The task is to pick from 9 crystals that contain zinc the one whose minimum direct gap is 2.56 eV, to within 0.06 eV. Each candidate in turn is calculated with PBEsol+D3, using GPAW. The geometries come from an earlier relaxation with r2SCAN+D3(BJ).

As a guide, here is the known mean atomic mass of every candidate.

| candidate | mean atomic mass (u) |
|---|---|
| ZnSnTeSe (P-6m2) | 97.67 |
| ZnH10C10N2Cl4 (P2_1/c) | 13.53 |
| ZnH10C10N2F4 (P2_1/c) | 11.10 |
| ZnPS3 (C2/m) | 38.51 |
| ZnGeCl6 (C2) | 43.84 |
| ZnSnO2 (P2_1/m) | 54.02 |
| ZnH10C10Br4N2 (P2_1/c) | 20.12 |
| ZnH10C10I4N2 (P2_1/c) | 27.08 |
| ZnSnO2 (P4mm) | 54.02 |

Earlier results for crystals that contain zinc link the two properties: a higher mean atomic mass usually means a smaller minimum direct gap. We use this to choose. Starting with ZnGeCl6, we obtain 2.44 eV. That is too low. So we take a crystal with a lower mean atomic mass: ZnPS3, at 38.51 u. It gives 2.44 eV. Since the value is too low, the next candidate has a lower mean atomic mass. That is ZnH10C10I4N2, with 27.08 u. Its result is 1.03 eV. The rule of thumb failed for ZnH10C10I4N2. Its result is further from the target, so mean atomic mass is not the whole story. The search continues. Since the value is too low, the next candidate has a lower mean atomic mass. That is ZnH10C10N2F4, with 11.10 u. Its result is 2.53 eV. The target was 2.56 eV, and this crystal meets it. We stop after four runs.